The question is which of 8 crystals that contain caesium has a minimum direct gap of 5.57 eV, to within 0.10 eV. We answer it with revPBE calculations in Elk, one candidate at a time. We use crystal structures that were previously relaxed with PBEsol. The table collects the mean atomic mass of the candidates, which we know before starting.

```
candidate           mean atomic mass (u)
Cs2Te (P6_3/mmc)                     131
CsBr (CsCl type)                     106
Cs2Se (P6_3/mmc)                     115
CsI (CsCl type)                      130
CsCaHfNbO6 (F-43m)                    54
Cs2S (P6_3/mmc)                       99
CsAu (CsCl type)                     165
CsCl (CsCl type)                      84
```

For crystals that contain caesium, earlier results link a higher mean atomic mass to a smaller minimum direct gap in most cases, which directs the search.

1. The first candidate, Cs2Te, gives 2.04 eV.
2. The value falls short of the target, and we choose CsCl, whose mean atomic mass is lower at 84 u. It gives 5.53 eV.

This crystal is the one sought, and the search ends.